Among 11 crystals that contain aluminium, we look for one with a volume per atom of 16.24 Å³ within 0.70 Å³. The volume per atom is calculated for one candidate at a time with r2SCAN in VASP 6.6.1.

The mean atomic mass of each candidate is already known and is listed below.

| candidate | structure | mean atomic mass (u) |
|---|---|---|
| SrAl4 | I4/mmm | 39 |
| Al2In6Sb2As5P | Imm2 | 87 |
| LiAl3 | I4/mmm | 22 |
| Al3Ga2Sb4P | R3m | 74 |
| Y2Al3BN6 | Cm | 29 |
| Al2Ga3Sb5 | Imm2 | 87 |
| TiAl | Pnma | 37 |
| Al3Ga3SbAs3P2 | Cm | 58 |
| Al3InAs4 | I-42m | 62 |
| Al2GaInN4 | P-4m2 | 37 |
| AlInB2N4 | P3m1 | 27 |

Among crystals that contain aluminium, a higher mean atomic mass mostly goes with a larger volume per atom. This is known from earlier results. We use it to choose the next candidate.

Candidate 1 is Y2Al3BN6. Its volume per atom is 11.99 Å³.

The result is below the target. A higher mean atomic mass is chosen next: SrAl4, with 39 u, which gives 22.19 Å³.

Too high a result calls for a lower mean atomic mass. The candidate TiAl, at 37 u, gives 16.04 Å³.

The result agrees with the target of 16.24 Å³ within the tolerance. This crystal is the one looked for.